I am searching 11 crystals that contain molybdenum for a density of 6.311 g/cm³, within 0.200 g/cm³, calculating one candidate at a time with r2SCAN-L in VASP 6.6.1.

For each candidate I already have the mean atomic mass:

| candidate | structure | mean atomic mass (u) |
|---|---|---|
| HfMoN2 | P312 | 75.61 |
| Ta2NbMo3 | P4/mmm | 123.78 |
| HfMo2 | cubic Laves | 123.46 |
| MgMoN2 | P6_3/mmc | 37.07 |
| TaMoN | P4/nmm | 96.97 |
| WMoSiGe3 | Amm2 | 87.63 |
| VMoSi2C4 | P3m1 | 31.39 |
| WMoSiGe3 | Cm | 87.63 |
| TiTa2Mo3 | P4/mmm | 116.27 |
| TiMoN2 | P312 | 42.96 |
| HfMoSi2C4 | P3m1 | 47.33 |

I go by a trend among crystals that contain molybdenum: a higher mean atomic mass usually comes with a higher density.

Candidate 1 is TiMoN2. Result: 7.217 g/cm³. Too high. I moved to VMoSi2C4, whose mean atomic mass is lower (31.39 u), and got 4.662 g/cm³. The linear estimate from the last two results is a mean atomic mass of about 38.86 u. The closest remaining candidate is MgMoN2, at 37.07 u, which gives 6.356 g/cm³. That matches 6.311 g/cm³ within tolerance, so I have my crystal.